### Which of the crystals of space group C222 reaches a target minimum direct gap

To identify which of 12 crystals of space group C222 has a minimum direct gap of 5.582 eV within 0.200 eV, we calculate the candidates one at a time with r2SCAN in the unnamed code. The table below lists the mean nearest-neighbour distance of each candidate from earlier calculations.

\begin{tabular}{lr}
\hline
candidate & mean nearest-neighbour distance (Å) \\
\hline
Si2SnO6 & 1.64 \\
TiSi2O6 & 1.63 \\
Ge3Sn9O16 & 1.98 \\
HfTi3O8 & 1.94 \\
Zr3HfO8 & 2.07 \\
HfSi2O6 & 1.65 \\
HfSi3O8 & 1.80 \\
ZrSi2O6 & 1.65 \\
Al5InAs6 & 2.47 \\
Zr2HfTiO8 & 2.01 \\
AlGa2In3Sb6 & 2.72 \\
Sn9Pb3O16 & 2.13 \\
\hline
\end{tabular}

In earlier results for crystals of space group C222, the minimum direct gap is mostly smaller where the mean nearest-neighbour distance is larger. This guides which candidate we examine next.

The first candidate, Al5InAs6, gives 1.856 eV.

Being below the target, this points to a crystal with a smaller mean nearest-neighbour distance, and HfSi3O8, at 1.80 Å, yields 5.660 eV.

This crystal is the one sought, and the search ends.